To establish the pressure at which the band gap of SrSn2PbO6 (P-6m2) equaled 3.033 eV to within 0.009 eV, a series of r2SCAN+rVV10 calculations was run in VASP. All calculations used structures previously relaxed with r2SCAN. Only the settings 0, 1.5, 3 and 6 GPa were available for the calculations.

At 1.5 GPa, the initial run resulted in 3.079 eV.

The value so far was too high, so a second calculation was performed at 6 GPa to determine the direction. This gave 3.209 eV.

A linear estimate based on the last two runs gave about -0.1 GPa, and the next calculation was made at the nearest setting, 0 GPa. It gave 3.027 eV.

With this value within the tolerance, the search ended.

All runs described above are listed below in the order in which they were carried out.

| pressure (GPa) | band gap (eV) |
|---|---|
| 1.5 | 3.079 |
| 6 | 3.209 |
| 0 | 3.027 |